We search 14 crystals that contain palladium for a maximum atomic spin moment of 2.164 μB, within 0.070 μB. Candidates are calculated one by one with PBEsol in GPAW. We already know the mean nearest-neighbour distances from earlier calculations. They are:

```
candidate            mean nearest-neighbour distance (Å)
NiPd (WC type)                                     2.593
Mn2Pd5Pt (P4/mmm)                                  2.723
Co2NiPd (P4/mmm)                                   2.484
FeNiPdPt (P2/m)                                    2.625
MnFe2PdPt2 (P4/mmm)                                2.659
Co3Pd (P-6m2)                                      2.464
Co2Pd (CdI2 type)                                  2.468
MnCoNiPd (Pmm2)                                    2.466
MnFeNiPd (Pmm2)                                    2.534
MnCo5Pd2 (I4/mmm)                                  2.555
MnInNiPd (F-43m)                                   2.664
FePd3 (Pmmm)                                       2.671
Fe2PdRu (Pmmm)                                     2.531
Mn2PdPt (F-43m)                                    2.650
```

Earlier results for crystals that contain palladium link the two properties: a larger mean nearest-neighbour distance usually means a larger maximum atomic spin moment. We use this to choose. MnInNiPd is tried first. Its maximum atomic spin moment is 3.588 μB. This lies above the target. We move to a smaller mean nearest-neighbour distance and pick Fe2PdRu (2.531 Å). It gives 2.172 μB. The target was 2.164 μB, and this crystal meets it. We stop after two runs.